**Solution: choosing the biaxial strain in the (0001) plane that gives Al2O3 (R-3c) its wanted minimum direct gap**

Using AM05 in VASP, runs at several settings of biaxial strain in the (0001) plane are made until the minimum direct gap of Al2O3 (R-3c) lies within 0.040 eV of 5.669 eV. Results can be obtained for 0, +0.8, +1.6 and +2.4 %, and for no other settings.

Run one is made at 0 % and gives 6.129 eV. At the outermost setting the value was already too high. The remaining settings therefore all lie on one side, and +0.8 % comes next, giving 5.885 eV. Drawing a straight line through the last two results puts the target at about +1.51 %, so +1.6 % is run next and gives 5.642 eV. This is within the tolerance, so the search ends here.